### A search through films with (110) faces for a given band gap

This search covers 12 films with (110) faces. The goal is a band gap of 2.72 eV, within 0.20 eV. Candidates are calculated one at a time with r2SCAN+rVV10 in the unnamed code. Earlier calculations give the mean nearest-neighbour distance of every candidate. These values are listed below.

```
candidate	crystal structure	film	mean nearest-neighbour distance (Å)
MgSc(110)	CsCl type	10.1 Å	3.097
NiSn(110)	Pnma	9.6 Å	2.497
ScInN2(110)	P4/mmm	11.4 Å	2.239
ScAl2GaP4(110)	P4/mmm	10.3 Å	2.475
CaF2(110)	fluorite	15.1 Å	2.308
HfO2(110)	P4_2/mnm	6.9 Å	1.985
Cu(110)	fcc	5.0 Å	2.449
HgZnTe2(110)	I-42d	11.1 Å	2.650
NiSi(110)	Pnma	5.6 Å	2.174
YTaO4(110)	C2/c	14.2 Å	1.955
Mn2As2O7(110)	C2/m	15.7 Å	1.758
MgO(110)	rock salt	11.9 Å	2.044
```

Earlier data on films with (110) faces help here. In these, the band gap is mostly smaller where the mean nearest-neighbour distance is larger. This tells us which candidate to try.

1. First comes Cu(110). The calculated band gap is 0.00 eV.
2. We are below the target. Next is HfO2(110), with a smaller mean nearest-neighbour distance of 1.985 Å. Its result is 4.52 eV.
3. A linear estimate from the last two results points to a mean nearest-neighbour distance near 2.170 Å. The closest remaining candidate is NiSi(110) (2.174 Å). The result is 0.00 eV.
4. By a straight line through the last two results, we need a mean nearest-neighbour distance of about 2.060 Å. MgO(110) has 2.044 Å, the nearest value left. Its result is 2.66 eV.

This crystal meets the tolerance. The search ends after four runs.